The aim of this search is a volume per atom of 25.91 Å³ within 0.30 Å³ among 10 crystals of space group I-4 that contain arsenic. The volume per atom of each candidate was calculated individually with r2SCAN in VASP 6.6.1.

Each candidate's mean atomic mass is known in advance, as shown in the table below.

| candidate | mean atomic mass (u) |
|---|---|
| Cd2SiSnAs4 | 84 |
| ZnCdPb2As4 | 111 |
| BeCuSn2As4 | 76 |
| CuAg2AsSe4 | 84 |
| Cu2AgAsS4 | 55 |
| Zn2GeSnAs4 | 78 |
| AlIn2AsN4 | 48 |
| MgHgGePbAs4 | 101 |
| Ga4As2PN | 59 |
| GaAsS4 | 45 |

I picked the next candidate using a trend seen in earlier results for crystals of space group I-4 that contain arsenic, where those with a higher mean atomic mass mostly also have a larger volume per atom.

Starting with Ga4As2PN, I obtain 18.71 Å³. To raise the result, I turned to MgHgGePbAs4, which has a higher mean atomic mass of 101 u. Its result is 27.30 Å³. To bring the result down, I turned to Cd2SiSnAs4, which has a lower mean atomic mass of 84 u. Its result is 26.11 Å³. With this result, the crystal meets the target value 25.91 Å³, and no further candidates were needed.